Search over strain along [001] under uniaxial stress for FeNiPt2 (Pmmm). Target density: 15.839 g/cm³ ± 0.010 g/cm³. Method PBEsol, program VASP. The available settings are -2.4, -1.2, 0, +1.2 and +2.4 %, and no others can be run.

The first calculation, at 0 %, returns 15.983 g/cm³. As stretching a crystal usually lowers its density, a value that is too high calls for a step toward +2.4 %. That run gives 15.846 g/cm³. Close enough to the target of 15.839 g/cm³. Search finished.